The aim is to find which of 10 crystals of space group P-43m has a Debye temperature of 442 K, within 20 K, calculating one candidate at a time with r2SCAN in the unnamed plane-wave code. Each candidate's mean nearest-neighbour distance, taken from earlier calculations, appears in the following table.

| candidate | mean nearest-neighbour distance (Å) |
|---|---|
| In4As3P | 2.60 |
| Cu4SO | 1.89 |
| Al4PN3 | 1.99 |
| Al3InN4 | 1.94 |
| B4PN3 | 1.67 |
| Sc4Au4GeSn3 | 2.76 |
| GaIn3Sb4 | 2.74 |
| Ga4PN3 | 2.03 |
| Sc3AlN4 | 2.00 |
| In4PN3 | 2.24 |

For crystals of space group P-43m, earlier results indicate that Debye temperature mostly falls where mean nearest-neighbour distance is larger. The search uses this to pick candidates.

1. The search begins with Sc3AlN4, which gives 564 K.
2. Too high. Next is Ga4PN3, whose mean nearest-neighbour distance of 2.03 Å is larger, with a result of 563 K.
3. Since the result is above the target, In4PN3 is chosen next for its larger mean nearest-neighbour distance of 2.24 Å. Its result is 343 K.

Closest so far is In4PN3, at 343 K. Based on the results and the search rule, the wanted mean nearest-neighbour distance lies between 2.03 Å and 2.24 Å, but none of the candidates still untried falls there. The search is therefore closed without a match.